The question is at which biaxial strain in the (001) plane the density of LaCo2Ge2 (I4/mmm) reaches 8.182 g/cm³, within 0.010 g/cm³. I answered it with PET-OMAD-S calculations in UPET. Runs are limited to -2.25, -1.5, -0.75 and 0 %, and no other settings are available.

I started at −2.25 % and got 8.253 g/cm³. The value so far is too high. Since stretching a crystal usually lowers its density, the next setting to try is −1.5 %, which gave 8.202 g/cm³. Right direction, not enough distance. Going further to −0.75 % gives 8.151 g/cm³. The target of 8.182 g/cm³ falls between the results for −1.5 % and −0.75 %, two neighbouring settings, yet neither one is close enough. −1.5 % comes nearest at 8.202 g/cm³. Interpolating linearly between them puts the target at roughly −1.21 %.